Finding a crystal with a chosen Young's modulus among crystals that contain zinc

Among 14 crystals that contain zinc, a crystal is sought whose Young's modulus is 86.16 GPa, within 6.00 GPa. Each candidate is calculated in turn with SevenNet-l3i5, using SevenNet. From earlier calculations, the candidates have the following values of volume per atom.

| candidate | structure | volume per atom (Å³) |
|---|---|---|
| ZnSiO3 | R32 | 9.2 |
| Zn2Ga2O5 | P6_3/mmc | 11.4 |
| ZnAlFe2Co4 | P4/nmm | 11.8 |
| ZnTe | zinc blende | 29.6 |
| Mg3Zn2Se2S3 | R3m | 23.4 |
| Zn3AsP | P-6m2 | 20.6 |
| Mn2ZnPt | P4/mmm | 14.4 |
| MgZnSe2 | P6_3mc | 25.4 |
| HfZnIn2O6 | P-6m2 | 13.2 |
| ZnCu2GeTe3Se | P1 | 26.5 |
| ZnSi2O5 | Cmcm | 9.9 |
| ZnAg2GeSe2S2 | Fmm2 | 23.9 |
| Zn2TeSe | P-4m2 | 26.5 |
| Zn2Hg2Te3S | Pmm2 | 30.4 |

Among crystals that contain zinc, a larger volume per atom has in earlier results mostly gone with a lower Young's modulus. The search makes use of this.

First, Zn2Hg2Te3S is calculated, giving 41.22 GPa. This is too low, so a crystal with a smaller volume per atom is taken next: Mg3Zn2Se2S3, whose volume per atom is 23.4 Å³. It gives 49.78 GPa. The value lies below the target. The next candidate has a smaller volume per atom: Zn3AsP, at 20.6 Å³, which gives 59.85 GPa. Drawing a straight line through the two latest results gives a volume per atom of about 13.3 Å³. HfZnIn2O6, with 13.2 Å³, is closest among those left and yields 89.26 GPa. This matches the target of 86.16 GPa within the tolerance, so the search is complete.